The question here is which of 15 crystals with the rock-salt structure has a bulk modulus of 148.9 GPa, within 10.0 GPa. The bulk modulus was calculated with r2SCAN in VASP, for one candidate at a time.

Below, the candidates are listed together with their mean nearest-neighbour distance from earlier calculations.

```
candidate  mean nearest-neighbour distance (Å)
AlSe                                      2.72
TiP                                       2.49
CsI                                       3.90
MgO                                       2.10
YS                                        2.76
LaP                                       3.03
NaI                                       3.22
LiF                                       1.99
TiC                                       2.17
SrTe                                      3.36
CsH                                       3.19
HfN                                       2.26
TaAs                                      2.62
CsCl                                      3.50
ZnO                                       2.14
```

Earlier results for crystals with the rock-salt structure show that those with a larger mean nearest-neighbour distance mostly have a lower bulk modulus. We use this to guide the choice of candidates.

Starting with ZnO, we obtain a bulk modulus of 188.3 GPa.

The value lies above the target. A crystal with a larger mean nearest-neighbour distance is therefore next: TiP, whose mean nearest-neighbour distance is 2.49 Å. It gives 143.2 GPa.

With this result, the crystal is identified after two runs.